Our target is a formation energy of -1.37 eV/atom, within 0.10 eV/atom, among 12 crystals of two elements. The formation energy is calculated one crystal at a time with PBEsol+D3(BJ) in Quantum ESPRESSO 7.5.

From earlier calculations we already know the mean nearest-neighbour distance of each candidate:

| candidate | mean nearest-neighbour distance (Å) |
|---|---|
| SiO2 (rutile) | 1.762 |
| HgS (rock salt) | 2.698 |
| HgO (I4/mmm) | 2.403 |
| Mg3As2 (Pn-3m) | 2.636 |
| HgSe (rock salt) | 2.802 |
| BP (wurtzite) | 1.939 |
| SiO2 (Ama2) | 1.619 |
| SiO2 (P6_222) | 1.613 |
| BN (wurtzite) | 1.555 |
| Na2Se (antifluorite) | 2.878 |
| BAs (wurtzite) | 2.049 |
| Sb2Te3 (R-3m) | 3.001 |

The choice is guided by earlier results for crystals of two elements, in which those with a larger mean nearest-neighbour distance mostly have a higher formation energy.

Starting with BP, we get -0.44 eV/atom. Too high, so we move to a smaller mean nearest-neighbour distance and try BN (1.555 Å), which gives -1.43 eV/atom. This is the crystal we were looking for, found after two runs.